Search among crystals of three elements for a target formation energy

Of 10 crystals of three elements, which reaches a formation energy of -0.74 eV/atom, within 0.06 eV/atom? Calculations with LDA in CP2K 2026.2 answer this, one candidate at a time. Values of the volume per atom, taken from earlier calculations, are listed for all candidates.

| candidate | structure | volume per atom (Å³) |
|---|---|---|
| LaAlGe | P-6m2 | 22.317 |
| BiSbSe3 | Pnma | 26.622 |
| Y2InN3 | P-3m1 | 13.414 |
| In4Sb3P | P-4m2 | 31.357 |
| MgSiP2 | R-3m | 16.258 |
| Ge2Bi2Te5 | R3m | 30.258 |
| Al3BP4 | Cc | 17.560 |
| CrAsO4 | Cmcm | 10.637 |
| KTlO2 | R-3m | 15.151 |
| CuScO2 | P-6m2 | 11.634 |

For crystals of three elements, earlier results link a larger volume per atom to a higher formation energy in most cases. The choice follows this rule. For Ge2Bi2Te5, the first candidate, the formation energy is -0.12 eV/atom. Too high. Next is a crystal with a smaller volume per atom: LaAlGe, at 22.317 Å³. It gives -0.74 eV/atom. LaAlGe gives -0.74 eV/atom, which meets the target. The search took two runs.